For ZnBeS2 (R3m), the biaxial strain in the (0001) plane giving a mean nearest-neighbour distance of 2.1622 Å within 0.0010 Å is sought by calculation (AM05, SIESTA 5.4.2). The calculations can be done at 0, +1, +2 and +3 % and at no other settings.

At +3 % the first run gives 2.1840 Å. Value too high at this point. Because stretching a crystal usually moves its atoms apart, the correction points toward +2 %. Run at +2 %: 2.1769 Å. Straight-line estimate: −0.1 %. Next run at the nearest available setting, 0 %. Result 2.1625 Å. The target was 2.1622 Å, and this result is within tolerance. Done.